Using VASP 6.6.1 with PBEsol, runs for NbW2Mo3 (C2/m) at different values of biaxial strain in the (010) plane are made until the strain normal to the plane comes within 0.10 % of -1.36 %. We can run at -1.6, -0.8, +0.8 and +1.6 %, with nothing in between.

First run at +0.8 %: -0.74 %.

Because a crystal that is stretched in a plane usually gets thinner across it, a value that is too high means stepping toward +1.6 %. Result: -1.43 %. That is within tolerance, so the search stops here.